# Locating a crystal with a specified ionisation energy among films with (110) faces

To find a crystal among 13 films with (110) faces with an ionisation energy of 5.61 eV, within 0.07 eV, the candidates were calculated one by one with MS2, using GPAW. The structures used here had previously been relaxed with PBE.

The band gap of each candidate was already known from earlier calculations and is listed below.

```
candidate     crystal structure    film  band gap (eV)
PbTe(110)             rock salt  11.6 Å            0.4
ZrSnSe4(110)               Imma   5.4 Å            1.0
Ga2SbP(110)              Pmn2_1  10.7 Å            1.1
LiZnN(110)         half-Heusler  10.4 Å            0.5
GaP(110)            zinc blende   7.8 Å            1.5
AlAs(110)           zinc blende  18.2 Å            1.3
GaAs(110)           zinc blende  22.4 Å            0.9
AlCuTe2(110)              I-42d  10.8 Å            1.1
ZnS(110)            zinc blende   9.6 Å            2.7
KCl(110)              CsCl type  16.3 Å            4.8
Cs2GeF6(110)              Fm-3m   6.5 Å            6.5
AlP(110)            zinc blende  11.7 Å            1.7
LiGaS2(110)               I-42d  10.0 Å            3.2
```

For films with (110) faces, a larger band gap had mostly coincided with a higher ionisation energy in earlier results, so candidates were selected with this in mind.

Starting with AlP(110), the ionisation energy was found to be 6.05 eV.

As the result lay above the target, GaAs(110) was taken next for its smaller band gap of 0.9 eV, and it gave 5.10 eV.

The last two results, joined by a straight line, pointed to a band gap of about 1.3 eV. The nearest remaining candidate, AlAs(110) with 1.3 eV, gave 5.62 eV.

This crystal met the target within the tolerance, which concluded the search after three runs.